Among 16 crystals that contain silicon, we look for a density of 5.6 g/cm³, within 0.2 g/cm³. Calculations with PBEsol in VASP test the candidates one after another. Known beforehand is the mean atomic mass of each candidate:

```
candidate     structure  mean atomic mass (u)
ZrTi2NiSi4         Pmm2                  44.7
Ti2TaVSi6Ge2         C2                  53.4
HfSi2Ge3           P3m1                  75.4
HfNb2Si6           C222                  59.2
Cd2SiSnP4           I-4                  61.9
FeSiGe             Fmmm                  52.2
NiSiN2             P3m1                  28.7
La2Zn6SiPb3       P-6m2                 110.0
NbRuSi2           I-4m2                  62.5
HfTiSi2          Pmn2_1                  70.6
Ti2TaVSi8          C222                  46.0
Co4SiGe3             R3                  60.2
Tl2SiF6           Fm-3m                  61.2
K2SiSnCO7        P2_1/m                  29.1
RhSi               Pnma                  65.5
VPtSiGe              Pm                  86.7
```

Among crystals that contain silicon, a higher mean atomic mass mostly goes with a higher density. Earlier results show this. We use it to pick the next candidate.

1. First up: K2SiSnCO7, with a density of 3.1 g/cm³.
2. Too low. We move to a higher mean atomic mass and pick HfNb2Si6 (59.2 u). The result is 6.6 g/cm³.
3. By a straight line through the last two points, the target needs a mean atomic mass near 50.6 u. FeSiGe is closest, at 52.2 u, and gives 6.7 g/cm³.
4. This goes against the rule of thumb. FeSiGe moved the result away from the target. Other factors matter besides mean atomic mass. The search continues. Since the result lies above the target, a crystal with a lower mean atomic mass is taken next: ZrTi2NiSi4, at 44.7 u, which gives 5.1 g/cm³.
5. Linear estimate: mean atomic mass near 47.0 u. Of the remaining crystals, Ti2TaVSi8 is closest (46.0 u). The calculation gives 5.6 g/cm³.

The result matches 5.6 g/cm³ within the tolerance. The search among the crystals stops here.